The question taken up next concerns Li (hcp): which strain along [0001] under uniaxial stress gives it a transverse strain of 0.17 %, to within 0.04 %? It is settled by calculations with PET-MAD-S 1.6 in UPET. Calculations are available at -3, -1.5, +1.5 and +3 % and at no other settings.

Starting at -3 % gives a value of 0.56 %. It is known that a crystal that is stretched in one direction usually shrinks across it. Given a value that is too high, the search turns to +1.5 %, where the result is -0.14 %.

According to a straight line through the two most recent results, the target lies at about -0.5 %. Since the nearest setting available is -1.5 %, the next run is made there and gives 0.20 %. This lies within the tolerance of the target, and the search ends after three runs.

In the table below, the runs are listed once more, in the order in which they were performed.

| strain (%) | transverse strain (%) |
|---|---|
| -3 | 0.56 |
| 1.5 | -0.14 |
| -1.5 | 0.20 |